## Setting the minimum direct gap of Na2S (antifluorite) through the biaxial strain in the (001) plane

For Na2S (antifluorite), a minimum direct gap of 2.42 eV is wanted, within 0.01 eV. The biaxial strain in the (001) plane that gives it is found from PBE calculations in GPAW 26.7.0. Runs are possible only at -1.6, -0.8, 0, +0.8 and +1.6 %.

The search is started at -0.8 %. The result is 2.50 eV. The value is too high. Which way to go cannot be told from one run. A second run at 0 % gives 2.47 eV. The target is placed at about +1.33 % by a straight line through the last two runs. The run at +1.6 %, the nearest setting, gives 2.37 eV. A straight line through the last two results points to about +0.80 %. The closest available setting, +0.8 %, gives 2.42 eV. This is within the tolerance, and the search ends.